The task is to find, among 15 crystals that contain silicon, one whose elastic constant C11 is 75.0 GPa to within 10.0 GPa. Each candidate is calculated in turn with r2SCAN in VASP. Earlier calculations provide the volume per atom for all candidates, listed here.

| candidate | volume per atom (Å³) |
|---|---|
| Be2SiGeAs4 (I-4) | 19.387 |
| MgSiP2 (I-42d) | 20.776 |
| SnSiO3 (cubic perovskite) | 9.948 |
| Cu2HgSiTe4 (I-42m) | 28.020 |
| Ga2SiSe (I-42d) | 23.158 |
| FeSi (CsCl type) | 10.152 |
| TaSi (rock salt) | 16.890 |
| SrSi2 (P4_332) | 23.321 |
| SiC (rock salt) | 8.182 |
| Ga2CdSiAs4 (I-42m) | 23.405 |
| LaNbSi2O8 (I-4m2) | 11.858 |
| SiO2 (P4_12_12) | 14.389 |
| Ca3SiO (Pm-3m) | 20.859 |
| CdCuAgSiSe4 (I-4) | 23.968 |
| SiGe2Pb (P-4m2) | 26.011 |

For crystals that contain silicon, earlier results give a useful rule: the volume per atom and the elastic constant C11 mostly move in opposite directions, so a larger volume per atom points to a lower elastic constant C11. We let this guide the search.

For SiGe2Pb, our first candidate, the calculation gives 113.6 GPa. The result is above the target, so the next candidate should have a larger volume per atom. We take Cu2HgSiTe4, whose volume per atom is 28.020 Å³, and get 74.1 GPa. That is within the tolerance, so this crystal is the one we wanted.